This search targets a mean nearest-neighbour distance of 1.8065 Å (within 0.0020 Å) for SiGe3O8 (Immm) by varying the biaxial strain in the (001) plane. All runs use PET-OMat-S in UPET 0.3.1. For this question I was limited to -3, -2, -1 and 0 %.

At 0 %, the first calculation yields 1.8463 Å. At this point my result was too high. It is known that stretching a crystal usually moves its atoms apart, so the next setting I chose was -1 %, and it yielded 1.8326 Å. A linear estimate from the last two points gives about -2.9 %. I therefore run at -3 %, the nearest available setting, and get 1.8059 Å. The result agrees with 1.8065 Å within the tolerance, which concluded the search. In total I made three runs.